Our target is a band gap of 1.536 eV for Mo2Se3S (single layer), with a tolerance of 0.010 eV. The quantity to vary is the biaxial strain in its plane. Calculations are done with PBE+rVV10L in VASP. The crystal structures were relaxed beforehand with PBEsol. The allowed settings are 0, +0.75, +1.5 and +2.25 %, and no others.

A first calculation at 0 % yields 1.599 eV.

The first setting lies at the end of the range. Its value is too high. So the search continues on the one side that is left, with +0.75 %. This gives 1.539 eV. The result at +0.75 %, 1.539 eV, is close enough to 1.536 eV. We stop after two runs.